## Searching crystals that contain silicon for a target estimated Vickers hardness

Among 10 crystals that contain silicon, one with an estimated Vickers hardness of 5.8 GPa (tolerance 0.8 GPa) is wanted. Candidates are calculated singly with MACE-MPA-0 in MACE. Previous calculations provide the formation energy of every candidate, as listed below.

\begin{tabular}{lrr}
\hline
candidate & structure & formation energy (eV/atom) \\
\hline
Si5GeSnC5 & P3m1 & 0.1539 \\
SiGeSn2 & P2\_1/m & 0.0875 \\
SiC & wurtzite & -0.2694 \\
SiC & zinc blende & -0.2779 \\
Si3Sn3N8 & Pm & -0.3791 \\
Si7Ge & P-43m & 0.0073 \\
Si7Ge7SnC & R3m & 0.1422 \\
Si4SnC5 & I-4m2 & -0.0361 \\
Si6GeSnC6 & R3m & 0.0939 \\
Si3N4 & I-43d & -1.0497 \\
\hline
\end{tabular}

For crystals that contain silicon, earlier results link a higher formation energy to a lower estimated Vickers hardness in most cases. This trend guides which candidate is tried next.

For SiGeSn2, the first candidate, the calculated estimated Vickers hardness is 2.8 GPa. Too low. The next candidate, Si4SnC5, has a lower formation energy of -0.0361 eV/atom and gives 18.5 GPa. Above the target, so the search turns to a higher formation energy. Si7Ge, at 0.0073 eV/atom, yields 7.2 GPa. No untried candidate has a formation energy between 0.0073 eV/atom and 0.0875 eV/atom, which is where the results and the search rule place the wanted crystal. The search therefore stops after three runs. Of all results, the one for Si7Ge came closest, at 7.2 GPa.